The goal is a crystal with a longitudinal speed of sound of 5.18 km/s. A deviation of up to 0.30 km/s is accepted. There are 15 crystals of two elements to choose from. We calculate them one by one with AM05 in SIESTA 5.4.2. For all candidates, the mean atomic mass is known in advance. It is given below.

<table>
<tr><th>candidate</th><th>structure</th><th>mean atomic mass (u)</th></tr>
<tr><td>AlN</td><td>wurtzite</td><td>20.49</td></tr>
<tr><td>PbO</td><td>rock salt</td><td>111.60</td></tr>
<tr><td>Nb2O5</td><td>C2/m</td><td>37.97</td></tr>
<tr><td>MoN2</td><td>P6_3/mmc</td><td>41.32</td></tr>
<tr><td>YP</td><td>rock salt</td><td>59.94</td></tr>
<tr><td>ZrO2</td><td>P4_2/nmc</td><td>41.07</td></tr>
<tr><td>Cu3Ag</td><td>Cu3Au type</td><td>74.63</td></tr>
<tr><td>BP</td><td>zinc blende</td><td>20.89</td></tr>
<tr><td>SrMg</td><td>CsCl type</td><td>55.96</td></tr>
<tr><td>NaHg3</td><td>Cu3Au type</td><td>156.19</td></tr>
<tr><td>AlSb</td><td>wurtzite</td><td>74.37</td></tr>
<tr><td>CaO</td><td>rock salt</td><td>28.04</td></tr>
<tr><td>In2Ni</td><td>antifluorite</td><td>96.11</td></tr>
<tr><td>TiN</td><td>rock salt</td><td>30.94</td></tr>
<tr><td>Ag3Au</td><td>Cu3Au type</td><td>130.15</td></tr>
</table>

Earlier work on crystals of two elements shows a trend. A higher mean atomic mass mostly comes with a lower longitudinal speed of sound. The next candidate is chosen with this in mind. The search begins with Ag3Au, which gives a longitudinal speed of sound of 3.65 km/s. This is too low. So a crystal with a lower mean atomic mass is next: PbO, with a mean atomic mass of 111.60 u. It gives 3.75 km/s. Since the result is too low, In2Ni comes next. Its mean atomic mass of 96.11 u is lower. The calculation gives 4.12 km/s. From the last two results, a linear estimate gives a mean atomic mass of about 51.73 u. Among the remaining crystals, SrMg is nearest, at 55.96 u. The calculation gives 3.84 km/s. This result goes the wrong way. By the rule of thumb, SrMg should have come closer. Clearly the mean atomic mass is not the only factor. The search continues. Since the result is too low, Nb2O5 comes next. Its mean atomic mass of 37.97 u is lower. The calculation gives 5.37 km/s. This crystal meets the target of 5.18 km/s. No more candidates need testing.